## Selecting among crystals that contain silicon by Young's modulus

The task is to find, among 12 crystals that contain silicon, a crystal whose Young's modulus is 90 GPa within 7 GPa. Each candidate is calculated in turn with CHGNet 0.3.0, using the chgnet package.

Previous calculations supply the volume per atom for all candidates. They are collected in the following table.

```
candidate    structure  volume per atom (Å³)
SiO2          P4_2/mnm                 8.037
TaSi2           P6_222                14.665
Lu2Si2O7          C2/m                12.696
WSiO4          P-42_1m                10.100
SnSiO4            Cmmm                10.152
NbSi2           P6_222                14.758
TiZn3NiSiO8        R3m                10.527
CsRbSiF6         F-43m                19.122
ZnSiP2           I-42d                19.291
MoSi2           I4/mmm                13.590
GeSiC2           P-4m2                11.292
SiO2            P6_222                14.058
```

Earlier results hold a useful trend for crystals that contain silicon. Their Young's moduli mostly fall as their volumes per atom rise, so a larger volume per atom points to a lower Young's modulus, and this guides the choice. The first candidate is TiZn3NiSiO8, with a Young's modulus of 133 GPa. The result is too high. With a larger volume per atom of 11.292 Å³, GeSiC2 is next and gives 131 GPa. Too high, so we move to a larger volume per atom. For Lu2Si2O7, with 12.696 Å³, the result is 152 GPa. The result for Lu2Si2O7 moved away from the target, against the rule of thumb. So the volume per atom is not all that counts, and the search goes on. To bring the value down, a candidate with a larger volume per atom is needed. NbSi2, whose volume per atom is 14.758 Å³, gives 77 GPa. Linear estimate for the volume per atom: about 14.401 Å³. The nearest remaining candidate, TaSi2 at 14.665 Å³, gives 95 GPa. This is the crystal sought. It was found after five runs.